Using EAM in LAMMPS, we search for the share of Ni replaced by Co at which the Young's modulus of FeNi6Pt (Fm-3m) equals 149.70 GPa to within 2.00 GPa. The only settings at which we can run the calculation are 16.7, 50, 83.3 and 100 %.

The search opens with a run at 50 %, which gives 167.97 GPa. That lies above the target. With only one run we do not yet know which way to move, so we add a run at 100 %, which yields 141.23 GPa. If we draw a straight line through the last two results, it meets the target at roughly 84 %. We therefore run at 83.3 %, the closest setting available, and obtain 151.02 GPa. The result therefore lies close enough to the target of 149.70 GPa, and we stop after three runs.